This report covers a search among 9 crystals of space group P2/m that contain oxygen for a shear modulus of 56.14 GPa within 3.00 GPa. Each candidate is calculated separately with PBE in the unnamed code.

For each candidate, the mean nearest-neighbour distance from earlier calculations is as follows.

| candidate | mean nearest-neighbour distance (Å) |
|---|---|
| Mg3CuO4 | 2.1051 |
| Mg3HgO4 | 2.1789 |
| NbW3O8 | 1.9904 |
| Ca4SnPbO8 | 2.2141 |
| Mg3CdO4 | 2.1659 |
| KLaZrTiO6 | 2.1344 |
| HfW3O8 | 1.9980 |
| Mg3ZnO4 | 2.1259 |
| TaW3O8 | 1.9947 |

The choice of candidates follows a trend seen earlier for crystals of space group P2/m that contain oxygen. Where the mean nearest-neighbour distance is larger, the shear modulus is mostly lower. Run 1: NbW3O8, 135.24 GPa. Above target. The next candidate, Ca4SnPbO8, has a larger mean nearest-neighbour distance of 2.2141 Å and returns 56.63 GPa. This is the crystal that was looked for, and the search ends.